Calculations with SevenNet-l3i5 in SevenNet, done one candidate at a time, were used to find which of 12 crystals that contain silicon has an elastic constant C33 of 453 GPa, within 10 GPa.

The volume per atom of each candidate is known from earlier calculations:

```
candidate,volume per atom (Å³)
MoSiC2 (P6_3mc),11.537
Ni3Pt2MoSi6 (P4mm),13.240
TaNbSiC (R3m),14.083
WSiC2 (P3m1),11.491
Si5Ge6Sn (P3m1),23.204
Si2Sn3C3 (P3m1),16.797
TaSi2C3 (P3m1),11.703
HfTaSiC (R3m),14.803
LaPt2Si2 (I4/mmm),18.558
Si14GeSn (P-4m2),21.392
Mn2Ni4AuSi (R-3m),12.449
CdSiN2 (P3m1),12.337
```

The choice is guided by earlier results for crystals that contain silicon, where a larger volume per atom mostly came with a lower elastic constant C33. I started with Si2Sn3C3. Result: 81 GPa. Since the value is too low, a smaller volume per atom is needed. WSiC2, with 11.491 Å³, gives 463 GPa. This crystal meets the target within the tolerance. Total: two runs.